Electron affinity across films that contain phosphorus: locating a wanted value

Our target is an electron affinity of 4.142 eV, with a tolerance of 0.050 eV, somewhere among 14 films that contain phosphorus. We calculate the candidates one by one with PBE+D3(BJ) in CP2K 2026.2. All structures were first relaxed with PBE and then used as they were. For each candidate, the band gap is already available from earlier calculations. The values are as follows.

| candidate | crystal structure | film | band gap (eV) |
|---|---|---|---|
| Al2Ga3As3P2(11-20) | R3m | 8.0 Å | 1.1 |
| GaIn2AsP2(010) | Imm2 | 8.3 Å | 0.9 |
| Al3PN2(110) | Cmc2_1 | 15.1 Å | 2.4 |
| Al3B3PN5(11-20) | – | 9 Å, P at the surface | 1.7 |
| Li5Zn7Ag2P7(110) | – | 14 Å, Ag at the surface | 0.6 |
| Al3In2As3P2(11-20) | R3m | 8.2 Å | 1.3 |
| Al2AsP(11-20) | R3m | 11.9 Å | 1.1 |
| AlGaPN(11-20) | R3m | 5.3 Å | 0.7 |
| AlInAsP(11-20) | R3m | 6.2 Å | 0.5 |
| AlIn4P5(100) | I-4 | 18.5 Å | 1.0 |
| In2AsP(11-20) | R3m | 8.6 Å | 1.0 |
| InP(110) | zinc blende | 10.5 Å | 1.0 |
| LiZnP(110) | – | 14 Å, Li at the surface | 1.2 |
| Li5Zn7Cu2P7(110) | – | 14 Å, Cu at the surface | 0.6 |

The search is guided by a trend seen in earlier results for films that contain phosphorus. Those with a larger band gap mostly have a smaller electron affinity.

1. The search begins with Al3In2As3P2(11-20), whose electron affinity is 4.075 eV.
2. Since the value is too low, we pick LiZnP(110), whose band gap is smaller at 1.2 eV. The calculation gives 3.022 eV.
3. The result for LiZnP(110) does not follow the rule of thumb and moves away from the target. We keep in mind that the band gap is not the only factor and go on. Since the value is too low, we pick AlInAsP(11-20), whose band gap is smaller at 0.5 eV. The calculation gives 4.749 eV.
4. A linear estimate based on the last two results points to a band gap of about 0.7 eV. The nearest candidate still available is AlGaPN(11-20), with 0.7 eV. It gives 4.602 eV.
5. The target lies below this result, so the search continues with Al2Ga3As3P2(11-20), which has a larger band gap of 1.1 eV. It yields 4.092 eV.

That settles it after five runs: this crystal is the one we were looking for.